# Tuning the density of NiPdPt2Si4 (Pm) by pressure

Target: a density of 10.00 g/cm³ for NiPdPt2Si4 (Pm), within 0.02 g/cm³. Parameter: pressure. Method: LDA in SIESTA. Permitted settings for the runs: 0, 2, 4 and 8 GPa.

Run 1 at 4 GPa gives 10.19 g/cm³. The last value is too high. Because pressure raises the density, the search moves to 0 GPa. The result there is 9.99 g/cm³. The deviation from the target is within the tolerance, which ends the search.